We search 9 crystals that contain strontium for one with an effective electron mass of 0.301 mₑ within 0.005 mₑ, calculating the effective electron mass with PBEsol in VASP for one candidate at a time.

Earlier calculations report the band gap of all candidates, and the table below summarises these values.

| candidate | band gap (eV) |
|---|---|
| BaSr3Sn2O8 (Cm) | 2.82 |
| BaSr3Si4N8 (Cm) | 2.65 |
| BaSrCu2S2F2 (P4mm) | 1.66 |
| Sr4ZrHf2SnO12 (P2/m) | 4.11 |
| Sr2HfSnO6 (Pmna) | 2.82 |
| SrO (rock salt) | 3.15 |
| Sr3SeS2 (P-3m1) | 2.10 |
| BaSrZrHfO6 (P4/nmm) | 3.36 |
| Sr2In2O5 (Ima2) | 0.98 |

In earlier results for crystals that contain strontium, the effective electron mass is mostly larger where the band gap is larger. This guides which candidate we examine next. The search begins with BaSr3Si4N8, which yields 0.416 mₑ. Since the result is too high, the next candidate has a smaller band gap. For Sr2In2O5 (0.98 eV), we obtain 0.300 mₑ. This crystal therefore matches the target of 0.301 mₑ, and the search stops after two runs.